Band gap of NaGaS2 (I-42d) as a function of share of Na replaced by Li

The workflow varies the share of Na replaced by Li for NaGaS2 (I-42d). It stops when the calculated band gap is within 0.020 eV of 2.912 eV. All runs use PBEsol in VASP. The available settings are limited to 0, 25, 50, 75 and 100 %.

At 25 %, the first run gives 2.721 eV. Since the value is too low, the setting has to change. Which way to change it is unknown after one run. The run at 75 % gives 2.918 eV.

This value lies within the tolerance. The search is complete after two runs. The exact target of 2.912 eV corresponds to about 73.5 %, interpolated from the runs.